## Search among crystals that contain sulfur for a given Debye temperature

This experiment searches 10 crystals that contain sulfur for a Debye temperature of 198 K, with a tolerance of 8 K. The Debye temperature of each candidate is obtained separately with PBE in CP2K 2026.2.

The mean atomic mass of each candidate is already known and is listed below.

```
candidate    structure  mean atomic mass (u)
KAsS2             R-3m                    45
Zn3Se2S          I-4m2                    64
Y2Te2S           P-6m2                    93
ZnS        zinc blende                    49
HgS        zinc blende                   116
CdS           wurtzite                    72
Hg2SeS            P3m1                   128
Ge4Te3S          Pm-3m                    88
MnS          rock salt                    43
PbS          NiAs type                   120
```

Earlier work on crystals that contain sulfur shows that a higher mean atomic mass is mostly found together with a lower Debye temperature, and this is used to direct the search. First to be calculated is MnS, with 392 K. Since the value lies above the target, HgS is chosen for its higher mean atomic mass of 116 u. Its result is 164 K. The result falls short of the target. The next candidate therefore has a lower mean atomic mass: Ge4Te3S (88 u), which gives 302 K. Too high. Moving to a higher mean atomic mass, the search takes Y2Te2S, whose mean atomic mass is 93 u, and obtains 194 K. This crystal is therefore the one sought, and no further candidates are examined.